The question is at which pressure the band gap of CO2 (Pnma) reaches 7.083 eV, within 0.020 eV. We answer it with LDA calculations in GPAW 26.7.0 with local orbitals. Keep in mind that the geometries come from an earlier relaxation with HSE06+D3. Keep in mind that the calculations are available at 0, 0.5, 1, 1.5 and 2 GPa and at no other settings.

Run 1 is at 0.5 GPa and yields 7.302 eV. That is too high, and a single run does not tell us which way to move. A second run at 1.5 GPa gives 7.129 eV. The last two runs suggest, by a straight line, a setting of about 1.77 GPa. At 2 GPa, the closest available, the result is 7.084 eV. The target is met at 2 GPa, with 7.084 eV.